### Adjustment of number of layers to a target band gap in WTeSe (P-3m1)

For WTeSe (P-3m1), the number of layers is sought at which the band gap equals 1.36 eV within a tolerance of 0.06 eV. The calculations use rev-vdW-DF2 in CP2K. At settings other than 1, 2, 3 and 4 layers, no runs could be done.

The search begins at 4 layers, where the result is 0.20 eV.

At the outermost setting the first result falls short of the target. The remaining candidates all lie on one side of it, so 3 layers follows, with the result 0.21 eV.

Since the result moved toward the target without reaching it, the next run is made further on, at 2 layers. It yields 0.72 eV.

The direction was correct, the step too small. Continuing to 1 layer gives 1.35 eV.

This lies within the tolerance, and the search ends after four runs.